Goal: the biaxial strain in the (001) plane at which the in-plane stress of YSc2In2N5 (Imm2) reaches -4.16 GPa, within 0.80 GPa. Calculations with r2SCAN in the unnamed plane-wave code answer this. Runs are possible only at -2, -1, +1 and +2 %.

Starting at +1 % gives 3.97 GPa.

So far the result is too high, and more stretching needs more tensile stress. The search therefore moves to -1 %, giving -4.20 GPa. This is within tolerance of the target, so the search ends.